The question is at which biaxial strain in the (010) plane the strain normal to the plane of SnS (Cmcm) reaches 1.2 %, within 0.2 %. I answered it with MACE-MPA-0 calculations in MACE 0.3.16. We can only run at -2, -1, +1 and +2 %, which means the closest match among those is the best we can report.

The first run, at -2 %, gives 2.4 %.

As the value is too high and a crystal that is stretched in a plane usually gets thinner across it, the search shifts to -1 %. That run gave 1.1 %.

This one is inside the tolerance, which ends the search.